Setting the density of MgAlMo4 (C2/m) through the biaxial strain in the (001) plane

This workflow searches for the biaxial strain in the (001) plane that brings the density of MgAlMo4 (C2/m) to 7.351 g/cm³ (tolerance 0.020 g/cm³). Each run is an r2SCAN calculation in VASP. Only the settings -2.4, -1.2, 0, +1.2 and +2.4 % are available for runs in this workflow.

We start at 0 %, which gives 7.456 g/cm³.

At this point the result is too high. It is known that stretching a crystal usually lowers its density, so the search moves to +1.2 %, obtaining 7.363 g/cm³.

This meets the target of 7.351 g/cm³ within the tolerance, which concludes the search.